# Finding the biaxial strain in its plane that gives MgZnSn6O8 (single layer) the wanted mean nearest-neighbour distance

The question is at which biaxial strain in its plane the mean nearest-neighbour distance of MgZnSn6O8 (single layer) reaches 2.12 Å, within 0.01 Å. We answer it with r2SCAN calculations in VASP 6.6.1. The set of possible runs is limited to 0, +1, +2 and +4 %.

At 0 %, the first calculation comes out at 2.08 Å. The value so far is too low. We know that stretching a crystal usually moves its atoms apart, so the next setting should lie on the side that corrects this. That points to +2 %, which gives 2.10 Å. A straight line through the last two results hits the target at roughly +4.0 %. The nearest setting to that is +4 %, which gives 2.12 Å. That is within the tolerance, so the search ends here, after three runs.

Here are all the runs described above, in the order they were made.

```
strain (%)  mean nearest-neighbour distance (Å)
0                                          2.08
2                                          2.10
4                                          2.12
```